## Finding the biaxial strain in the (11-20) plane that gives NbN (NiAs type) a chosen volume per atom

Below, the biaxial strain in the (11-20) plane is varied for NbN (NiAs type) until its volume per atom lies within 0.02 Å³ of 10.32 Å³. The calculations were done in UPET with PET-OMAD-S. Results can be looked up for the settings -3, -2, -1 and 0 %, but not for any intermediate setting.

A first calculation at 0 % yields 10.45 Å³. Given that the value is too high and that stretching a crystal usually gives it more volume, the appropriate next setting is −2 %. It yields 10.20 Å³. Drawing a straight line through the last two results, we expect the target at about −1.0 %. The run at −1 %, the nearest setting we can use, gives 10.32 Å³. Since this is within the tolerance, the search is complete.